The question addressed is which share of Co replaced by In brings the mean nearest-neighbour distance of NaCoO2 (R-3m) to 2.06 Å, within 0.01 Å. Answers are obtained from LDA calculations carried out in CP2K. Within this study, a crystal can be evaluated at 0, 33.3, 66.7 and 100 % only.

The first run, at 100 %, gives 2.24 Å. The first run used the extreme setting, and the value it gave is too high. Only settings on one side of the range remain, so 33.3 % is tried next. It gives 2.02 Å. Between 33.3 % and 100 % the target must be crossed. The next calculation is accordingly placed at 66.7 % and gives 2.07 Å. The target of 2.06 Å is thereby met within the tolerance, and the search stops here. Interpolated between the runs, the setting that gives exactly 2.06 Å lies near 60.0 %.